## Finding the strain along [001] under uniaxial stress that gives CaCdAsI (Pmm2) the wanted minimum direct gap

Task: find the strain along [001] under uniaxial stress at which the minimum direct gap of CaCdAsI (Pmm2) reaches 2.44 eV, within 0.01 eV. Each trial is a GLLB-SC calculation in GPAW 26.7.0. Before these calculations, the structures had been relaxed with another method, PBEsol. You may choose from 0, +1, +2 and +3 %, and no other settings are possible.

At 0 %, the first run gives 2.49 eV. Since the starting setting was an extreme one and its result came out too high, the search can only move in one direction. Trying +1 % gives 2.47 eV. The last step went the right way but not far enough, so the next run is at +2 %. It gives 2.44 eV. The target of 2.44 eV is now met within the tolerance, and the search is complete.

The table below lists every run described above, in the order in which they were made.

| strain (%) | minimum direct gap (eV) |
|---|---|
| 0 | 2.49 |
| 1 | 2.47 |
| 2 | 2.44 |